Which of 10 crystals of the CsCl type that contain lead has a lattice parameter a of 3.74 Å, within 0.01 Å? We calculate the lattice parameter a for one candidate at a time, with PBE in VASP.

The candidates and their known mean atomic masses are listed below.

| candidate | mean atomic mass (u) |
|---|---|
| ZnPb | 136 |
| GaPb | 138 |
| PbTe | 167 |
| PbBi | 208 |
| SiPb | 118 |
| SnPb | 163 |
| HfPb | 193 |
| AgPb | 158 |
| InPb | 161 |
| LiPb | 107 |

Earlier results for crystals of the CsCl type that contain lead show that those with a higher mean atomic mass mostly have a larger lattice parameter a. This guides the choice.

Starting with SnPb, we obtain a lattice parameter a of 3.92 Å. Above target. The next candidate, ZnPb, has a lower mean atomic mass of 136 u and gives 3.66 Å. A straight line through the last two results puts the target at a mean atomic mass of about 144 u. Of the remaining candidates, GaPb comes nearest (138 u) and gives 3.73 Å. This crystal fits the target within tolerance, so the search stops here.